The task is set for ZrHfN2 (P4mm). At which biaxial strain in the (001) plane does its in-plane stress come to 4.87 GPa, within 1.00 GPa? Calculations with PET-MAD-S 1.6 in UPET are used to answer this. The runs are limited to -2, -1, +1 and +2 %.

At -2 %, a first value of -12.47 GPa is obtained. The present value is too low. The side to search is set by a known relation: more stretching needs more tensile stress. Accordingly +1 % is used. It yields 5.15 GPa. The result is close enough to 4.87 GPa, and the search is complete.